Our target is a mean nearest-neighbour distance of 2.4323 Å, within 0.0200 Å, among 10 crystals that contain iron. Candidates are calculated one at a time with SevenNet-0 in SevenNet. The table below gives the mean atomic mass of each candidate, which is known beforehand.

```
candidate    structure  mean atomic mass (u)
FePbCO2         P4/mmm                  61.4
InFe2Co4Si        R-3m                  61.3
FeCu2GeS4        I-42m                  48.0
FeAsI           Pmn2_1                  85.9
Fe13Si3          Pm-3m                  50.6
Fe3O4            Fd-3m                  33.1
NbFe6Pb6        P6/mmm                 128.6
FeRu         CsCl type                  78.5
Cs2NaFeF6        Fm-3m                  45.9
MnFe2Ni2Pt3       Cmmm                 108.7
```

Earlier results for crystals that contain iron show that those with a higher mean atomic mass mostly have a larger mean nearest-neighbour distance, and we use this to guide the choice among them.

The search starts with NbFe6Pb6, which gives 2.8024 Å.

To bring the result down, we pick a crystal with a lower mean atomic mass, namely FeAsI (85.9 u), and obtain 2.4458 Å.

This is close enough to 2.4323 Å to satisfy the tolerance, and we take this crystal as the result.